Calculations with HSE06@PBE, carried out in GPAW 26.7.0 for one candidate after another, are used to find which of 14 crystals that contain fluorine has a band gap of 3.616 eV within 0.300 eV. Relaxation of the crystal structures had been carried out with LDA before the present calculations.

The table below lists the mean atomic mass of each candidate, which is already known.

| candidate | structure | mean atomic mass (u) |
|---|---|---|
| LiBiF4 | R-3m | 49 |
| Y2BrNF2 | P-6m2 | 52 |
| ZnHgF4 | Cmmm | 57 |
| LiF | rock salt | 13 |
| H4NF | P6_3mc | 6 |
| CdF2 | fluorite | 50 |
| Sr2CaF6 | P-3m1 | 37 |
| BaCdSbF | P4/nmm | 98 |
| BaCaCl2F2 | P4mm | 48 |
| MgZnF4 | Cmmm | 28 |
| KF | rock salt | 29 |
| NaBiF4 | R-3m | 51 |
| CsPbF3 | cubic perovskite | 79 |
| Cs2HfF6 | P-3m1 | 62 |

In the search that follows, one guide is the trend seen earlier for crystals that contain fluorine: where the mean atomic mass is higher, the band gap is mostly smaller. A first calculation, for LiF, yields a band gap of 12.149 eV. Being too high, the value points to a higher mean atomic mass. Accordingly, CsPbF3 (79 u) is calculated next, giving 3.320 eV. The crystal sought is therefore this one, found within the tolerance of the target after two runs.